### Reaching a target lattice parameter a in Ti2GeC (P6_3/mmc) by varying the pressure

At which pressure does the lattice parameter a of Ti2GeC (P6_3/mmc) come to 3.0516 Å, within 0.0030 Å? This is determined here by calculations with PBEsol, carried out in the unnamed code. Runs can be performed at 0, 3, 6, 9 and 12 GPa, and at no settings in between.

The search begins at 6 GPa, with a result of 3.0183 Å. At this point the result is too low. It is known that pressure usually shortens the lattice parameters. This points the search toward 0 GPa, where the value is 3.0534 Å. This is within the tolerance of the target, so the search ends here. If one interpolates between the runs, 3.0516 Å is obtained exactly at approximately 0.31 GPa.